Among 14 crystals that contain selenium, I wanted one with a mean nearest-neighbour distance of 3.05 Å, to within 0.04 Å. The mean nearest-neighbour distance was calculated with PBE+D4 in VASP 6.6.1 for one candidate at a time. This table gives the mean atomic mass of each candidate, known before the search.

```
candidate     structure  mean atomic mass (u)
In2SeS            P-6m2                  85.2
Ba2TeSe          P4/mmm                 120.3
Cd2TeSe           P-4m2                 107.8
GaSe                R3m                  74.3
Sb2TeSe2           R-3m                 105.8
CdSe        zinc blende                  95.7
Bi5SbTe5Se         P3m1                 157.0
Al2SeS           P6_3mc                  41.2
Sb6Te5Se           P3m1                 120.6
HgSe        zinc blende                 139.8
Bi2Se3             R-3m                 131.0
In2TeSe             R3m                 109.1
Al2SeS            P-6m2                  41.2
BaSe          rock salt                 108.2
```

For crystals that contain selenium, earlier results point to a pattern: a higher mean atomic mass usually comes with a larger mean nearest-neighbour distance. That is what I went by here. I started with GaSe, which gives 2.45 Å. Below the target, so I went to a higher mean atomic mass. HgSe (139.8 u) gives 2.68 Å. Since the result is below the target, I picked Bi5SbTe5Se, with a higher mean atomic mass of 157.0 u. Its result is 3.06 Å. This is the crystal I was looking for, so the search ends here.